Among 12 crystals of space group I4/mmm, one with a Debye temperature of 307 K within 10 K is sought. SevenNet-0 calculations in SevenNet 0.13.0, one candidate at a time.

Earlier calculations give the mean nearest-neighbour distance of each candidate:

| candidate | mean nearest-neighbour distance (Å) |
|---|---|
| Ba3Sn2O7 | 2.27 |
| Sr4As2O | 2.76 |
| Ga2Cu2Se3S | 2.59 |
| Ba4Zr2Hf2S11O | 2.59 |
| SrCaCr2O4 | 2.18 |
| CaLaBi | 3.26 |
| Mg4CuS5 | 2.54 |
| AlNi12Si2Ge | 2.46 |
| Hf2Nb3N5 | 2.21 |
| ScNi2Ge2 | 2.47 |
| Nb2Se5 | 2.47 |
| Nb2W2C3 | 2.16 |

For crystals of space group I4/mmm, earlier results link a larger mean nearest-neighbour distance mostly to a lower Debye temperature. The choice of candidates follows this. First candidate: SrCaCr2O4, 464 K. The value is above the target, so the next candidate has a larger mean nearest-neighbour distance. This is Ga2Cu2Se3S (2.59 Å), which gives 314 K. This crystal is the one looked for, and the search ends here.